Finding the share of Ni replaced by Pd that gives YAlNi (P-62m) a set density

Goal: a density of 5.658 g/cm³ ± 0.040 g/cm³ for YAlNi (P-62m), by varying the share of Ni replaced by Pd. Calculations: LDA, SIESTA 5.4.2. The search is restricted to the settings 0, 33.3, 66.7 and 100 %.

The first run, at 33.3 %, gives 5.978 g/cm³.

This is too high. To find the direction, a second run at 0 % gives 5.670 g/cm³. This is within the tolerance of the target, so the search ends.